**Finding the thickness of a film with (100) faces at which Al2O3 (C2/m) reaches a target ionisation energy**

At which thickness of a film with (100) faces does the ionisation energy of Al2O3 (C2/m) come to 7.03 eV, within 0.01 eV? This was determined from PBEsol calculations in Quantum ESPRESSO. Only the settings 5.7, 11.5, 17.2 and 22.9 Å are accessible in the present set of runs.

We started at 17.2 Å, which gives 6.86 eV. A second run at 5.7 Å, made because the first value was too low and the direction not yet known, yields 7.03 eV. Since this result is within the tolerance, no further runs were needed. In total, the search took two runs.